The aim here is to find the biaxial strain in the (001) plane at which AlRu (CsCl type) attains a Fermi velocity of 6.005 ×10⁵ m/s, to within 0.010 ×10⁵ m/s. The Fermi velocity is computed with r2SCAN in VASP 6.6.1. It should be kept in mind that the calculations were restricted to -2.4, -1.2, 0, +1.2 and +2.4 %.

We begin at 0 %, where the calculation yields 5.815 ×10⁵ m/s. That falls short of the target. To learn which way the value moves, a second run is made at +2.4 %, yielding 5.702 ×10⁵ m/s. The direction of that step was wrong. Trying -1.2 % on the other side instead, the result is 5.894 ×10⁵ m/s. From a linear estimate based on the last two runs, the target should lie near -3.3 %. A run at the nearest available setting, -2.4 %, gives 5.999 ×10⁵ m/s. That result is close enough to the target, so no further runs are needed. In total the search took four runs.